Search among crystals that contain aluminium for a target volume per atom

The question was which of 11 crystals that contain aluminium had a volume per atom of 21.06 Å³, within 0.40 Å³. It was answered by PBEsol calculations in VASP, one candidate after another. Each candidate's mean atomic mass was known beforehand, as listed here.

```
candidate    structure  mean atomic mass (u)
YbAl3       Cu3Au type                  63.5
AlBH6           P4/mmm                   5.5
Al2Ru              P-1                  51.7
AlNi3             R-3m                  50.8
AlIn              Cmmm                  70.9
AlFe3B           Pm-3m                  41.1
Cs2RbAlBr6       Fm-3m                  85.8
Al3Cu2           P-3m1                  41.6
ScAl7N8           P3m1                  21.6
LaAl2Cu3          Cmmm                  63.9
ScAlN2          Pmc2_1                  25.0
```

The choice of the next candidate was guided by earlier results for crystals that contain aluminium: in these, a higher mean atomic mass was mostly found together with a larger volume per atom.

The search began with Al2Ru, whose volume per atom came out as 13.70 Å³.

Since the value was too low, LaAl2Cu3 was calculated next, as its mean atomic mass of 63.9 u was higher. The result was 16.52 Å³.

The straight line through the two latest results met the target at a mean atomic mass of about 83.5 u, and Cs2RbAlBr6, at 85.8 u, was the nearest candidate left. It gave 36.53 Å³.

A straight line through the last two results put the target at a mean atomic mass of about 68.9 u. Of the crystals left, AlIn came nearest (70.9 u), and it gave 21.18 Å³.

The target of 21.06 Å³ was met by AlIn, at 21.18 Å³, after four runs.